Candidates among crystals of space group Cm that contain arsenic for a set formation energy

The target is a formation energy of −0.2927 eV/atom with a tolerance of 0.0090 eV/atom, among 8 crystals of space group Cm that contain arsenic. Calculations use PBE+D3(BJ) in SIESTA 5.4.2, one candidate at a time. The table lists the mean nearest-neighbour distance of each candidate, taken from earlier calculations.

```json
[
  {"candidate": "Al2Ga2SbAs3", "mean nearest-neighbour distance (Å)": 2.49},
  {"candidate": "Al3SbAsP", "mean nearest-neighbour distance (Å)": 2.44},
  {"candidate": "In3SbAsP", "mean nearest-neighbour distance (Å)": 2.63},
  {"candidate": "Ga3SbAsP", "mean nearest-neighbour distance (Å)": 2.45},
  {"candidate": "Al7SbAs2P4", "mean nearest-neighbour distance (Å)": 2.40},
  {"candidate": "Al3Ga3Sb4As2", "mean nearest-neighbour distance (Å)": 2.56},
  {"candidate": "Ga7SbAs2P4", "mean nearest-neighbour distance (Å)": 2.40},
  {"candidate": "Ga3In3Sb4As2", "mean nearest-neighbour distance (Å)": 2.62}
]
```

Earlier calculations on crystals of space group Cm that contain arsenic show mean nearest-neighbour distances and formation energies rising mostly together: a larger mean nearest-neighbour distance tends to come with a higher formation energy. The search relies on this. We begin with Al7SbAs2P4. Its formation energy comes out as −0.4540 eV/atom. This is too low, so the next candidate has a larger mean nearest-neighbour distance: Al2Ga2SbAs3, at 2.49 Å. It gives −0.2981 eV/atom. This crystal is the one that was looked for, so the search ends after two runs.